Finding a crystal with the required minimum direct gap among crystals of space group Pmm2

Problem: which of the 12 crystals of space group Pmm2 has a minimum direct gap of 2.896 eV, to within 0.090 eV? The minimum direct gap is calculated with PBEsol in GPAW 26.7.0, one candidate at a time.

The following table lists the volume per atom for each candidate, taken from earlier calculations.

```json
[
  {"candidate": "MgZnTeSe", "volume per atom (Å³)": 27.229},
  {"candidate": "CaGeCS", "volume per atom (Å³)": 19.458},
  {"candidate": "Be3HgSe2S2", "volume per atom (Å³)": 18.048},
  {"candidate": "ZrTiSnPbO6", "volume per atom (Å³)": 13.494},
  {"candidate": "KTi2BiO6", "volume per atom (Å³)": 12.558},
  {"candidate": "SrZrTiPbO6", "volume per atom (Å³)": 13.304},
  {"candidate": "MgPbSeS", "volume per atom (Å³)": 29.939},
  {"candidate": "Zn4TeSe3", "volume per atom (Å³)": 23.642},
  {"candidate": "Si4Ge3Sn", "volume per atom (Å³)": 22.721},
  {"candidate": "Ba2ScTaO6", "volume per atom (Å³)": 13.875},
  {"candidate": "Ba2HfTiO6", "volume per atom (Å³)": 13.701},
  {"candidate": "Al3BAs2P2", "volume per atom (Å³)": 19.247}
]
```

In earlier results for crystals of space group Pmm2, the volume per atom and minimum direct gap mostly move in opposite directions, a larger volume per atom going with a smaller minimum direct gap. This shapes the choice.

The calculation for Zn4TeSe3, taken first, gives 0.937 eV. Since the value falls short of the target, we choose a smaller volume per atom: KTi2BiO6 (12.558 Å³), which gives 2.890 eV. This is the crystal we were looking for, so the search ends here.